## Cu3N (Pm-3m): matching a target volume per atom through the biaxial strain in the plane normal to [001]

In this example we wanted to know at which biaxial strain in the plane normal to [001] the volume per atom of Cu3N (Pm-3m) reached 13.24 Å³, within 0.03 Å³. We answered this with LDA calculations in the unnamed plane-wave code. We restricted ourselves to 0, +0.6, +1.2, +1.8, +2.4 and +3 %, because no calculations could be carried out at any other setting.

We started at +0.6 % and got 13.00 Å³.

At this point the value was too low. We knew that stretching a crystal usually gives it more volume, so we chose +1.2 % as the next setting, on the side that this pointed to. It gave 13.12 Å³.

We drew a straight line through the last two results. It crossed the target at about +1.80 %, so we ran the nearest available setting, +1.8 %, and got 13.25 Å³.

That result fell within the tolerance of the target, and we ended the search after three runs.